We seek the strain along a shortest lattice vector under uniaxial stress at which HfSnS4 (single layer) attains a band gap of 0.369 eV to within 0.003 eV, determining it through PBEsol calculations in GPAW. Only the settings 0, +1.5, +3 and +4.5 % are accessible to the calculations, which restricts the comparison to these points.

At 0 %, the initial calculation yields 0.256 eV. A value that is too low at the very end of the range leaves only the settings on one side to be tried, and the search accordingly moved to +3 %, where the result was 0.379 eV.

Because the target falls between what was found at 0 % and at +3 %, the search continues at +1.5 %, between the two, and obtains 0.371 eV. As this result falls within the tolerance around the target of 0.369 eV, the search stopped at this point. Exactly 0.369 eV would, by interpolation between the runs, be attained near +1.47 %.

All of the runs mentioned in this section appear in the table below, listed in the order they were performed.

```
strain (%)  band gap (eV)
0                   0.256
3                   0.379
1.5                 0.371
```